## Which of the crystals that contain arsenic has the band gap we are after?

Which of 9 crystals that contain arsenic has a band gap of 2.2 eV, within 0.1 eV? To find out, we calculate the band gap with PW91 in ABINIT, one candidate at a time. For the geometry, an earlier relaxation with PBE was used.

To guide the search, the mean atomic mass of each candidate is listed below:

```json
[
  {"candidate": "Ru2AsP (Pmc2_1)", "mean atomic mass (u)": 77},
  {"candidate": "Al3GaSbAs2P (Amm2)", "mean atomic mass (u)": 57},
  {"candidate": "SrNbAsO6 (P312)", "mean atomic mass (u)": 39},
  {"candidate": "NbPbAsO6 (P312)", "mean atomic mass (u)": 52},
  {"candidate": "AgHgAsS3 (Cc)", "mean atomic mass (u)": 80},
  {"candidate": "Al2AsP (R3m)", "mean atomic mass (u)": 40},
  {"candidate": "NbGeAsO6 (P312)", "mean atomic mass (u)": 37},
  {"candidate": "Ga3In2As5 (R3m)", "mean atomic mass (u)": 81},
  {"candidate": "CaNbAsO6 (P312)", "mean atomic mass (u)": 34}
]
```

Earlier results for crystals that contain arsenic offer a useful guide: those with a higher mean atomic mass mostly have a smaller band gap.

The search begins with AgHgAsS3, giving 1.2 eV. The result is below the target, so we turn to a crystal with a lower mean atomic mass, namely Al3GaSbAs2P (57 u), which gives 0.6 eV. So Al3GaSbAs2P went the wrong way. The rule of thumb does not always hold, and the mean atomic mass is only part of the picture. Since the value falls short, we look for a lower mean atomic mass and choose CaNbAsO6, with 34 u. Its result is 2.3 eV. That matches the target of 2.2 eV, so this crystal is the one the search was after.